**Finding a target transverse speed of sound among crystals of three elements**

We look for a crystal with a transverse speed of sound of 2.292 km/s, within 0.080 km/s. There are 9 crystals of three elements to choose from. Each candidate is calculated on its own, with rVV10 in VASP 6.6.1.

The table below shows the volume per atom for each candidate. These values come from earlier calculations.

| candidate | volume per atom (Å³) |
|---|---|
| GeSnTe2 (P4/mmm) | 31.382 |
| PdSeS (P2_1/c) | 21.304 |
| GeSnSe2 (P4/mmm) | 26.377 |
| HfPbO3 (cubic perovskite) | 14.437 |
| BaSiO3 (cubic perovskite) | 11.375 |
| Ge4SeS3 (R3m) | 22.679 |
| PbZrO3 (cubic perovskite) | 14.783 |
| GeSnS2 (P4/mmm) | 23.398 |
| BaTiO3 (cubic perovskite) | 13.149 |

For crystals of three elements, earlier results show that a larger volume per atom mostly goes with a lower transverse speed of sound. We use this to pick the next candidate.

We start with BaSiO3. Its transverse speed of sound comes out as 4.328 km/s.

Too high. We move to a larger volume per atom and choose GeSnS2, whose volume per atom is 23.398 Å³. The result is 2.708 km/s.

The linear estimate for the volume per atom is about 26.485 Å³. No crystal left matches it exactly. GeSnSe2 comes closest with 26.377 Å³ and gives 2.445 km/s.

The value is above the target. So the next crystal should have a larger volume per atom. GeSnTe2 has 31.382 Å³, and it gives 2.278 km/s.

This matches the target of 2.292 km/s. The search ends here.